Using VASP with r2SCAN, we search for the share of Al replaced by Ga giving LiAlO2 (R-3m) a band gap of 7.338 eV, within 0.100 eV. The structures had been relaxed beforehand with PBEsol. Only the settings 0, 33.3, 66.7 and 100 % are available for runs.

First, at 66.7 %: 5.286 eV. That is too low, and one run does not show which way to go, so a second run follows at 0 %. It gives 7.385 eV. That is close enough to the target of 7.338 eV, and the search stops here.